I looked for a defect formation energy of 1.8 eV, within 0.2 eV, among 11 gallium vacancies. Each candidate was calculated in turn, using MACE-MPA-0+D3(BJ) in MACE.

Here is the outward shift of the neighbours of each candidate from earlier calculations.

```
candidate   crystal structure                                                       defect  mean outward shift of neighbours (Å)
GaInP2                     Cm                   Ga vacancy (site 1 of 3), cell of 35 atoms                                  −0.1
Ga2In3As5                 R3m                   Ga vacancy (site 1 of 2), cell of 39 atoms                                  −0.3
Ga3InSe3S                P3m1         Ga vacancy (next to 1 Ga and 3 Se), cell of 31 atoms                                  −0.3
GaInSbP                  Pmm2                                 Ga vacancy, cell of 31 atoms                                  −0.3
Ga2TeSe                     –  Ga vacancy (next to 1 Ga and 3 Se), sheet, cell of 63 atoms                                  −0.4
YGaIn2N4                   Cm                                 Ga vacancy, cell of 31 atoms                                   0.3
AlGa5P3N3                P3m1                   Ga vacancy (site 3 of 5), cell of 47 atoms                                   0.1
Al3Ga4As7                  C2                   Ga vacancy (site 1 of 2), cell of 27 atoms                                  −0.3
Ga2InN3                P6_3mc                   Ga vacancy (site 1 of 2), cell of 35 atoms                                   0.3
GaAlN2                     Pm                   Ga vacancy (site 4 of 4), cell of 31 atoms                                   0.1
Al3Ga2InN6                 Cm                   Ga vacancy (site 2 of 2), cell of 35 atoms                                   0.2
```

The choice follows a trend seen for gallium vacancies: where the outward shift of the neighbours is larger, the defect formation energy is mostly higher too.

The first run was for the Ga vacancy in YGaIn2N4. It gave a defect formation energy of 4.8 eV. Too high. Next was the Ga vacancy in GaInP2, with a smaller outward shift of the neighbours of −0.1 Å. The result was 2.8 eV. The result was above the target. So I went to a smaller outward shift of the neighbours and chose the Ga vacancy in Ga2In3As5 (−0.3 Å). That gave 2.1 eV. From the last two results, a linear estimate suggests an outward shift of the neighbours of about −0.4 Å. So I ran the Ga vacancy in Ga2TeSe, whose outward shift of the neighbours of −0.4 Å is closest. That gave 1.7 eV. The answer is the Ga vacancy in Ga2TeSe, with 1.7 eV. I needed four runs in total.